### Search for the biaxial strain in the (110) plane that gives AlAs (zinc blende) a target volume per atom

At which biaxial strain in the (110) plane does AlAs (zinc blende) have a volume per atom of 21.61 Å³? A deviation of up to 0.04 Å³ is accepted. The search uses GFN1-xTB calculations run in tblite. The set of accessible settings is limited to -0.75, 0, +0.75 and +1.5 %.

A first run at 0 % gives 21.71 Å³. The last result was too high. It follows from physics that stretching a crystal usually gives it more volume. The search accordingly proceeds to -0.75 %. The run gives 21.52 Å³. The search ends without a match. The target, 21.61 Å³, falls between the results for -0.75 % and 0 %. These two settings are adjacent. Neither lies within the tolerance. The best result is 21.52 Å³, obtained with -0.75 %. Interpolating linearly gives about -0.39 %.